# Which of the crystals of two elements has the volume per atom we want

I used LDA in the unnamed code to find which of 9 crystals of two elements reaches a volume per atom of 12.0 Å³. The tolerance was 0.6 Å³, and each run covered one candidate.

The mean atomic mass is already known for each candidate. Here it is:

```json
[
  {"candidate": "KRh (P4/mmm)", "mean atomic mass (u)": 71.00},
  {"candidate": "CdPd (P4/mmm)", "mean atomic mass (u)": 109.41},
  {"candidate": "MnO (R-3m)", "mean atomic mass (u)": 35.47},
  {"candidate": "MgH2 (rutile)", "mean atomic mass (u)": 8.77},
  {"candidate": "InP (P1)", "mean atomic mass (u)": 72.90},
  {"candidate": "BP (rock salt)", "mean atomic mass (u)": 20.89},
  {"candidate": "MnPt (P4/mmm)", "mean atomic mass (u)": 125.01},
  {"candidate": "In2O3 (Ia-3)", "mean atomic mass (u)": 55.53},
  {"candidate": "SnSb (CsCl type)", "mean atomic mass (u)": 120.23}
]
```

The choice was guided by earlier results for crystals of two elements. In those, a higher mean atomic mass mostly came with a larger volume per atom.

The first candidate is SnSb. Its volume per atom comes out as 25.6 Å³. Too high, so I picked MnO, whose mean atomic mass is lower at 35.47 u. Its result is 9.9 Å³. A straight line through the last two results puts the target at a mean atomic mass of about 46.81 u. In2O3 comes nearest among those left, at 55.53 u. It gives 12.7 Å³. I stopped the search after three runs without a match. We were aiming for 12.0 Å³. The results and the search rule put the wanted mean atomic mass between 35.47 u and 55.53 u. No candidate left untried has a mean atomic mass in that window. The closest was In2O3, with 12.7 Å³.